This entry seeks the strain along [0001] under uniaxial stress at which YScAlN3 (P3m1) has a lattice thermal conductivity at 300 K of 7.0 W/(m K). A deviation of 0.1 W/(m K) is accepted. The runs use PET-OMat-S in UPET. Only the settings -2, -1, 0, +1 and +2 % are available for runs.

The first run, at +2 %, gives 5.5 W/(m K).

The first setting tried was the outermost one available. The value it produced was too low. Only one direction is left open. The next run uses +1 % and returns 6.0 W/(m K).

A linear estimate from the last two runs puts the target near −1.0 %. The run is made at −1 %, the closest setting. The result is 7.0 W/(m K).

The tolerance is met. The search is complete after three runs.